# The mean nearest-neighbour distance of AlGaInN3 (P3m1) as a function of biaxial strain in the (11-20) plane

At which biaxial strain in the (11-20) plane does the mean nearest-neighbour distance of AlGaInN3 (P3m1) reach 2.1476 Å, within 0.0007 Å? Calculations with PBE in VASP are used to answer this. Calculations are available at -1.5, -0.75, 0, +0.75 and +1.5 % and at no other settings.

We begin at 0 %, where the calculation yields 2.1441 Å. With the current result too low, the next step follows from the fact that stretching a crystal usually moves its atoms apart. That step is +0.75 %, and its value is 2.1460 Å. Drawing a straight line through the two latest points, one expects the target at roughly +1.38 %. At +1.5 %, the nearest setting available, the calculation gives 2.1477 Å. Since this falls within the tolerance, the search is complete.